# Tuning the density of In2Ge2O7 (C2/m) through the pressure

This page records a search for the pressure that gives In2Ge2O7 (C2/m) a density of 5.75 g/cm³, within 0.01 g/cm³. All runs were made with r2SCAN in VASP. Runs may be carried out at 0, 1.5, 3 and 6 GPa, and at no other settings.

The search is started at 0 GPa, where 5.64 g/cm³ results. Because pressure raises the density, a value that is too low indicates on which side the next setting should lie. The setting 3 GPa was taken and yielded 5.75 g/cm³. With this, the target of 5.75 g/cm³ is met within the tolerance, and the search is ended.